Target: an ionisation energy of 5.0 eV, within 0.1 eV, for one of 10 films with (110) faces. Calculations are done one at a time with HSEsol in VASP 6.6.1. Before these calculations, all structures had been relaxed using PBE.

Earlier calculations give the band gap of each candidate:

```
candidate        crystal structure                    film  band gap (eV)
LiGaTe2(110)                 I-42d                   9.1 Å            2.6
InP(110)               zinc blende                  10.5 Å            1.7
CdSe(110)              zinc blende                   8.8 Å            2.2
InCuSe2(110)                 I-42d                   6.2 Å            1.6
Ge6As2N4O3(110)                  –  9 Å, As at the surface            0.9
SiO2(110)                   C222_1                  13.2 Å            3.1
NaAgO(110)            half-Heusler                   4.0 Å            2.0
SnO2(110)                        –  7 Å, Sn at the surface            2.9
InSb(110)              zinc blende                   7.0 Å            0.8
Li3Sb(110)                   Fm-3m                  18.5 Å            1.5
```

Earlier results for films with (110) faces show that those with a larger band gap mostly have a higher ionisation energy. This guides the choice. Run 1 is CdSe(110). Result: 6.4 eV. To bring the value down, Ge6As2N4O3(110) is chosen (band gap 0.9 eV, smaller). Result: 6.0 eV. Since the value is too high, a crystal with a smaller band gap is chosen next. This is InSb(110), with 0.8 eV, and it gives 5.0 eV. Close enough to 5.0 eV, so this crystal is the answer. Stopped after three runs.